What biaxial strain in the (001) plane gives TiNbMoSi6 (P2) the density we want?

The aim is to find the biaxial strain in the (001) plane that gives TiNbMoSi6 (P2) a density of 5.17 g/cm³, within 0.01 g/cm³. This is worked out with a series of calculations using r2SCAN in VASP 6.6.1. Runs are possible at 0, +0.75, +1.5 and +2.25 %, and at no other settings.

To begin with, a run at 0 % gives 5.36 g/cm³.

Physics gives a clear hint here, since stretching a crystal usually lowers its density. As the value so far is too high, the next step is +1.5 %, which yields 5.24 g/cm³.

The linear estimate from the last two runs is about +2.38 %. The nearest setting to that is +2.25 %, and the run there gives 5.17 g/cm³.

With this result inside the tolerance, the search is complete after three runs.